### Strain normal to the plane of GaInAs2 (P-4m2) as a function of biaxial strain in the (001) plane

We want the biaxial strain in the (001) plane at which GaInAs2 (P-4m2) has a strain normal to the plane of 0.418 %, give or take 0.100 %. I used PET-OMat-S in UPET 0.3.1 to find it. The settings available to me are -1, -0.5, +0.5 and +1 %, and nothing in between.

Starting at +0.5 %, I got -0.492 %.
Right now the value is too low. Since a crystal that is stretched in a plane usually gets thinner across it, I moved to -0.5 %. The value there is 0.472 %.
That is within the tolerance, so the search stops here.
By interpolation between the runs, 0.418 % falls at about -0.444 %.